## Searching crystals of two elements for a given maximum atomic spin moment

To find a crystal with a maximum atomic spin moment of 3.531 μB, within 0.200 μB, candidates from a set of 9 crystals of two elements are calculated one by one. The calculations use LDA (VWN) in FLEUR. Before these calculations, all structures were relaxed with a different method, PBE.

Listed below is the density of states near the Fermi level for each candidate, known from calculations carried out earlier.

| candidate | structure | DOS within 0.2 eV of the Fermi level (states/eV per atom) |
|---|---|---|
| CoO | rock salt | 2.02 |
| Mn3Si | Fm-3m | 1.67 |
| MnPd | CsCl type | 0.59 |
| FeCo | CsCl type | 0.81 |
| VPt3 | Cu3Au type | 1.14 |
| FeSb | NiAs type | 1.01 |
| NiO | rock salt | 0.99 |
| LuNi5 | P6/mmm | 1.15 |
| MnTe | rock salt | 0.76 |

Among crystals of two elements, earlier results suggest that the maximum atomic spin moment mostly falls as the density of states near the Fermi level rises. The search uses this to choose the next candidate.

1. Mn3Si is calculated first, with a result of 0.000 μB.
2. To bring the result up, the search picks a crystal with a lower density of states near the Fermi level: MnTe (0.76 states/eV per atom). It gives 4.104 μB.
3. Drawing a straight line through the last two points gives a density of states near the Fermi level of roughly 0.89 states/eV per atom for the target, and the nearest remaining candidate, FeCo (0.81 states/eV per atom), yields 2.731 μB.

The closest result in this search was 4.104 μB, for MnTe. According to the results and the rule used to choose candidates, the wanted crystal would need a density of states near the Fermi level between 0.76 states/eV per atom and 0.81 states/eV per atom. Among the candidates not yet tried, none lies in that range, so the search closes without a match.